To find the biaxial strain in the (001) plane that brings the mean nearest-neighbour distance of MnGa4 (Im-3m) to 2.4609 Å within 0.0030 Å, a series of MACE-MPA-0 calculations was run in MACE. Calculations are, however, available only at 0, +1.2, +2.4 and +3.6 %, so the answer must be drawn from these settings alone.

The first run, at 0 %, gives 2.4404 Å. +2.4 % is the setting taken next. The reasoning is straightforward: the value is at present too low, and stretching a crystal usually moves its atoms apart. At +2.4 % the calculation gives 2.4657 Å.

With the target enclosed by the runs at 0 % and +2.4 %, the calculation is repeated at +1.2 %, which gives 2.4525 Å. No setting meets the requirement. The target of 2.4609 Å lies between the results for +1.2 % and +2.4 %, which are neighbouring settings, but neither result is within the tolerance. The closer of the two is +2.4 %, with 2.4657 Å. Linear interpolation between them reaches the target at about +2.0 %.